The shear strain between [100] and [001] at which Ti3Rh5 (Pbam) reaches a given mean nearest-neighbour distance

To find the shear strain between [100] and [001] at which Ti3Rh5 (Pbam) has a mean nearest-neighbour distance of 2.566 Å (within 0.001 Å), calculations were run with MACE-MPA-0 using MACE. The data set contains runs for 0, +1.12, +2.25 and +3.38 %, and for no other settings.

The search starts at 0 %, where the result is 2.575 Å. The search started at one end of the available settings. That first value is too high, so the remaining candidates all lie on one side, and +2.25 % comes next. Its result is 2.566 Å. This is within the tolerance, and the search ends after two runs.